To see at which biaxial strain in the (0001) plane NaCNO (R3m) attains a volume per atom of 13.811 Å³, within 0.030 Å³, we run a sequence of calculations with r2SCAN in VASP. The calculations are limited to a fixed set of settings, namely -1.5, -0.75, 0, +0.75 and +1.5 %, and no values in between are available.

A first run at −0.75 % yields 13.635 Å³.

The value so far is too low. Since stretching a crystal usually gives it more volume, the next setting should lie on the side this indicates, and so we take 0 %, which gives 13.792 Å³. This is within the tolerance, and the search is complete after two runs.